For AlSb (zinc blende), the strain along [001] under uniaxial stress giving a mean nearest-neighbour distance of 2.709 Å within 0.001 Å is sought through PET-OMat-S calculations in UPET. We considered exclusively the values -1.5, 0, +1.5 and +3 %.

The first run, at -1.5 %, gives 2.693 Å. Because stretching a crystal usually moves its atoms apart, a result that is too low points to +1.5 % as the next setting. This run gives 2.703 Å. From a straight line through the two latest results, the target lies near +3.3 %. We use +3 %, the closest setting, and obtain 2.709 Å. This value is within the tolerance, and the search stops here after three runs.